Among 9 zinc-doped crystals, I searched for one with a substitution energy within 0.090 eV of 0.561 eV, calculating the candidates one at a time with SevenNet-0 in SevenNet. Values of the change in volume per atom from earlier calculations are available for all candidates. They are listed here.

| candidate | crystal structure | defect | change in volume (%) |
|---|---|---|---|
| FeNi3 | Cu3Au type | Zn-doped, cell of 32 atoms | 0.2 |
| CdS | NiAs type | Zn-doped, cell of 36 atoms | -1.1 |
| Ti2AlGa | Pmmm | Zn-doped, cell of 32 atoms | -0.3 |
| AlPd | P2_13 | Zn-doped, cell of 32 atoms | 0.1 |
| GaAlN2 | Pmc2_1 | Zn-doped, cell of 32 atoms | 1.3 |
| LaNiBN | P4/nmm | Zn-doped, cell of 32 atoms | 0.7 |
| LuInCu2 | Heusler | Zn-doped, cell of 32 atoms | -1.3 |
| AlGa2As3 | P6_3mc | Zn-doped, cell of 36 atoms | 0.0 |
| NiSi2 | fluorite | Zn-doped, cell of 24 atoms | 3.4 |

For zinc-doped crystals, earlier results indicate that a larger change in volume per atom mostly goes with a higher substitution energy, and I chose the candidates with this in mind.

For the first candidate, Zn-doped AlGa2As3, the substitution energy is 0.245 eV. The result lies below the target, so the next candidate was Zn-doped FeNi3, with a larger change in volume per atom of 0.2 %. Its result is -0.346 eV. The result for Zn-doped FeNi3 moved away from the target, against the rule of thumb, so the change in volume per atom is not all that counts. I continue the search. Since the result is too low, the next candidate has a larger change in volume per atom. I chose Zn-doped LaNiBN (0.7 %), which gives 0.507 eV. This crystal meets the target of 0.561 eV, and I ended the search here.